## Screening crystals of space group C2/m for a set value of shear modulus

This search runs through 12 crystals of space group C2/m to find a shear modulus of 24 GPa, allowing 6 GPa. Calculations with MACE-MPA-0 in MACE 0.3.16 are done for one crystal at a time.

For each candidate, the volume per atom is already available from previous calculations.

| candidate | volume per atom (Å³) |
|---|---|
| Al6Co5Pd | 12.075 |
| YScIn2N4 | 13.086 |
| Ca10ZnCdO12 | 13.728 |
| Al4CoCu | 13.513 |
| Cd2SeSO8 | 14.608 |
| Ta3Nb2C5 | 11.297 |
| K2LaLuS4 | 27.227 |
| LaTaGe2O6 | 15.089 |
| KHgSe | 32.040 |
| NbW3Si8 | 13.736 |
| HfCoNiSi2 | 13.561 |
| GaBiO3 | 14.959 |

Among crystals of space group C2/m, a larger volume per atom has mostly gone with a lower shear modulus in earlier results. The choice of candidates follows this. The calculation for Ca10ZnCdO12, the first candidate, yields 60 GPa. The result exceeds the target. The next candidate should have a larger volume per atom, and LaTaGe2O6, at 15.089 Å³, is chosen. It yields 37 GPa. A value above the target calls for a larger volume per atom. The choice is K2LaLuS4, whose volume per atom is 27.227 Å³, and its result is 25 GPa. The target was 24 GPa. This crystal meets it within the tolerance, so the search stops here.